# How the thickness of a film with (11-20) faces controls the ionisation energy of CdTe (wurtzite)

We want to know the thickness of a film with (11-20) faces for which the ionisation energy of CdTe (wurtzite) comes to 5.69 eV within 0.01 eV. Calculations with LDA, carried out in VASP 6.6.1, will tell us. The structures entering these calculations come from an earlier relaxation with r2SCAN. The calculations in this exercise can only be run at the following settings: 6.9, 9.2, 11.5 and 13.8 Å.

We begin with a run at 13.8 Å, which gives 5.53 eV.
Run one took an extreme setting and fell short. Settings on one side are all that is left. Trying 9.2 Å gives 5.62 eV.
We are closer now, but not yet there, so we continue in the same direction to 6.9 Å and obtain 5.69 eV.
This result is within the tolerance, which completes the search.

For reference, all of these runs are collected in the following table in the order they were made.

| thickness (Å) | ionisation energy (eV) |
|---|---|
| 13.8 | 5.53 |
| 9.2 | 5.62 |
| 6.9 | 5.69 |